### Selecting among crystals of space group Cm by minimum direct gap

Among 10 crystals of space group Cm, one with a minimum direct gap of 2.783 eV, within 0.100 eV, is wanted. Calculations with AM05 in VASP treat one candidate at a time. Previous calculations supply the volume per atom for all candidates. They are listed below.

<table>
<tr><th>candidate</th><th>volume per atom (Å³)</th></tr>
<tr><td>AlGaIn2N4</td><td>13.15</td></tr>
<tr><td>Al2SiGeO7</td><td>10.54</td></tr>
<tr><td>Y2AlIn3N6</td><td>12.59</td></tr>
<tr><td>SnPb2SeS2</td><td>25.98</td></tr>
<tr><td>K2Na3Ag3Se4</td><td>28.12</td></tr>
<tr><td>AlGaS3</td><td>18.96</td></tr>
<tr><td>SiGe</td><td>21.52</td></tr>
<tr><td>SiGeN2O</td><td>12.99</td></tr>
<tr><td>In2SiGeO7</td><td>12.54</td></tr>
<tr><td>Ga2SiGeO7</td><td>11.10</td></tr>
</table>

Among crystals of space group Cm, a larger volume per atom has in earlier results mostly gone together with a smaller minimum direct gap. The search draws on this tendency.

The search starts with Al2SiGeO7. The result is 3.760 eV. Too high a result points to a crystal with a larger volume per atom. The choice is AlGaIn2N4, with 13.15 Å³. It yields 0.595 eV. A straight line through the last two results puts the target at a volume per atom of about 11.35 Å³. Among the remaining candidates, Ga2SiGeO7 comes nearest with 11.10 Å³, and it gives 2.824 eV. The tolerance is satisfied. The search ends with this crystal.